A search among crystals of three elements for a given density

The goal is a density of 5.6 g/cm³, within 0.2 g/cm³, among 11 crystals of three elements. The candidates are calculated one by one with PET-OMAD-S in UPET. The following table lists the mean atomic mass of all candidates, which is already available.

| candidate | mean atomic mass (u) |
|---|---|
| HgPb2Te3 (P-3m1) | 166.3 |
| Sc3AlN4 (R-3m) | 27.2 |
| Ga2AsN (P-4m2) | 57.1 |
| TiTaAl8 (P2/m) | 44.5 |
| K4CdBi2 (R-3m) | 98.1 |
| BiPO4 (Cmcm) | 50.7 |
| TiRu6W (P4/mmm) | 104.8 |
| SrCu2Sb2 (P4/nmm) | 91.6 |
| MgCO3 (R-3c) | 16.9 |
| YSc3Cu4 (Im-3m) | 59.7 |
| ScAl2Rh (P4/mmm) | 50.5 |

Since earlier results for crystals of three elements show that those with a higher mean atomic mass mostly have a higher density, we let the mean atomic mass guide which candidate comes next. The first candidate is Sc3AlN4, and its density comes out as 4.3 g/cm³. Below target. A candidate with a higher mean atomic mass is taken: ScAl2Rh, mean atomic mass = 50.5 u, giving 5.3 g/cm³. A linear estimate based on the last two results points to a mean atomic mass of about 57.5 u. Among the candidates still open, Ga2AsN (57.1 u) is nearest, giving 5.8 g/cm³. With this result the search is complete, as this crystal is the one we set out to find.